At which strain along [010] under uniaxial stress does the effective hole mass of Si5GeN8 (Pm) reach 1.948 mₑ, within 0.008 mₑ? We answer this with GFN1-xTB calculations in tblite 0.8.0. We pick the answer from -3, -1.5, 0, +1.5 and +3 %, because those are the only settings we can run.

Our first run uses 0 % and returns 1.834 mₑ. The value is too low. With only one run we cannot tell the direction, so a second run at -1.5 % follows and gives 1.880 mₑ.

A straight line through the last two runs reaches the target at about -3.7 %. The nearest available setting is -3 %, which gives 1.944 mₑ. This lies within the tolerance, so the search stops here after three runs.

The table gives the full list of runs in the order in which they were made.

```
strain (%)  hole mass (mₑ)
0                    1.834
-1.5                 1.880
-3                   1.944
```